### Search among potassium vacancies for a given defect formation energy

This entry seeks a crystal with a defect formation energy of 5.36 eV, within 0.20 eV, among 13 potassium vacancies. Each candidate is calculated in turn with PBEsol, using Quantum ESPRESSO. The table below lists the outward shift of the neighbours for each candidate, taken from earlier calculations.

```
candidate  crystal structure                                                                 defect  mean outward shift of neighbours (Å)
K2TaNbO6               Fm-3m                                            K vacancy, cell of 39 atoms                                 0.024
K2PdCl4               P4/mmm  K vacancy, +0.75% biaxial strain in the (001) plane, cell of 27 atoms                                 0.072
KHF2                  I4/mcm                                            K vacancy, cell of 31 atoms                                 0.151
K2Ag2TeSe               P4mm              K vacancy (next to 4 Ag, 4 Se and 1 Te), cell of 23 atoms                                -0.064
KBr                CsCl type                                            K vacancy, cell of 31 atoms                                 0.108
K2GeF6                 P-3m1                                            K vacancy, cell of 26 atoms                                 0.048
K4NaCl5                 C2/m                              K vacancy (site 2 of 2), cell of 29 atoms                                 0.131
KTaO3       cubic perovskite                                            K vacancy, cell of 34 atoms                                 0.028
KNbO3                   Amm2                                            K vacancy, cell of 29 atoms                                 0.027
KI                 rock salt                                            K vacancy, cell of 31 atoms                                 0.066
K                        fcc                                            K vacancy, cell of 26 atoms                                -0.044
K4PtGeF12              P-3m1                              K vacancy (site 2 of 2), cell of 35 atoms                                 0.053
K3Ta2NbO9             P4/mmm                              K vacancy (site 2 of 2), cell of 29 atoms                                 0.020
```

Earlier results for potassium vacancies show that those with a larger outward shift of the neighbours mostly have a higher defect formation energy. This guides the choice of candidate.

The K vacancy in KI is taken first. Its defect formation energy is 4.29 eV.

With the result below the target, the K vacancy in KBr follows, having an outward shift of the neighbours of 0.108 Å, which is larger. Its result is 4.04 eV.

The value for the K vacancy in KBr departs from the target rather than approaching it, so the outward shift of the neighbours is only a partial guide. With the result below the target, the K vacancy in KHF2 follows, having an outward shift of the neighbours of 0.151 Å, which is larger. Its result is 6.83 eV.

The straight line through the two most recent results meets the target at an outward shift of the neighbours of about 0.128 Å. Nearest of the rest is the K vacancy in K4NaCl5, at 0.131 Å, with a result of 5.25 eV.

The crystal sought is the K vacancy in K4NaCl5: its value of 5.25 eV meets the target of 5.36 eV, reached after four runs.